The band gap of MgO (P6_3/mmc) is to be brought to 3.57 eV, with a tolerance of 0.01 eV, by varying the thickness of a film with (11-20) faces. All values are obtained from LAK calculations in VASP 6.6.1. The crystal structures had been relaxed with PBEsol before these calculations were made. Calculations can be carried out at the following settings only: 5.2, 7, 8.7 and 10.5 Å.

A starting value of 3.53 eV is obtained at 7 Å. As the result lies too low and one run gives no direction, a second calculation is carried out at 5.2 Å. It yields 3.46 eV.

A step in the opposite direction is required, and so 8.7 Å is chosen. It yields 3.57 eV. The result agrees with the target within the tolerance, so the search is stopped after three runs.